The aim is to find the strain along [010] under uniaxial stress that brings the band gap of CaMgSi2O6 (C2/c) to 7.59 eV within 0.01 eV. We calculate this with PBE0@PBE in GPAW. All crystal structures are relaxed beforehand with PBE. We compute this quantity only at -1.5, -0.75, 0, +0.75 and +1.5 %.

We start at −0.75 % and obtain 7.56 eV. This lies below the target, and one point cannot show how the value changes, so a second run follows at 0 %. It gives 7.54 eV.

The straight line through the two most recent points crosses the target at roughly −1.88 %. Running at −1.5 %, as close as the settings allow, gives 7.59 eV. This run satisfies the tolerance and completes the search.

The complete set of runs, in the order we ran them, is as follows.

| strain (%) | band gap (eV) |
|---|---|
| −0.75 | 7.56 |
| 0 | 7.54 |
| −1.5 | 7.59 |